The task is to find, among 12 crystals that contain zinc, one whose elastic constant C33 equals 176 GPa within 5 GPa. Calculations with PET-OMat-S in UPET are done one candidate at a time.

Earlier calculations give the volume per atom for every candidate. The following table lists them.

```
candidate   structure  volume per atom (Å³)
Hf2ZnC       P6_3/mmc                16.542
Zn2AlAuTe4      I-42m                30.199
V3Zn3Ga2N2      P-4m2                14.066
ScZnSi          P-6m2                16.950
Zn2TeS          P-4m2                24.683
Zn2CdSe3       P6_3mc                25.654
Zn3Cd3TeS5       P3m1                24.490
Na2Zn2SeC        P4mm                18.296
ZnAg2GeTe4        I-4                31.506
ZnGa6SiN8       P-42m                11.490
Mg2ZnAs2        P-4m2                20.120
Mn2ZnPd        P4/mmm                14.693
```

For crystals that contain zinc, earlier results indicate that the volume per atom and the elastic constant C33 tend to move in opposite directions. This informs which candidate to try.

We begin with Zn2AlAuTe4. The result is 59 GPa. The value is too low. A smaller volume per atom is called for, so Na2Zn2SeC comes next (18.296 Å³). The result is 71 GPa. This is too low. The next candidate should have a smaller volume per atom. We take ZnGa6SiN8, with a volume per atom of 11.490 Å³. It gives 253 GPa. A linear estimate from the last two results points to a volume per atom near 14.369 Å³. The closest candidate left is V3Zn3Ga2N2, with 14.066 Å³. Its value is 80 GPa. This search closes without a result after four runs. Its guiding rule and the values found so far point to a volume per atom above 11.490 Å³ and below 14.066 Å³. No candidate left untried lies in that window. The best approach was 253 GPa, for ZnGa6SiN8.